For Cr3Si (Pm-3n), the biaxial strain in the (111) plane is changed until the volume per atom is 10.781 Å³, within 0.030 Å³. All runs are done with PET-OMAD-S in UPET 0.3.1. Only the values -3.6, -2.4, -1.2 and 0 % can be sampled in the calculations.

We start at -1.2 %. The result is 10.956 Å³.

The value is too high at this point. We moved to -2.4 %, since stretching a crystal usually gives it more volume. The new value is 10.780 Å³.

This value is close enough to the target. The search is complete after two runs.